For As2S3 (single layer), which share of S replaced by Se gives an ionisation energy of 6.015 eV, to within 0.030 eV? Calculations with PBE, run in GPAW 26.7.0, will tell us. The set of available settings is limited to 0, 33.3, 83.3 and 100 %.

The first run, at 33.3 %, gives 5.699 eV. This lies below the target, and one point alone does not tell us which way to move. At 100 % we obtain 5.459 eV.

The last step went the wrong way, so the next run is on the other side, at 0 %. It gives 6.001 eV. This is within the tolerance, so the search stops here.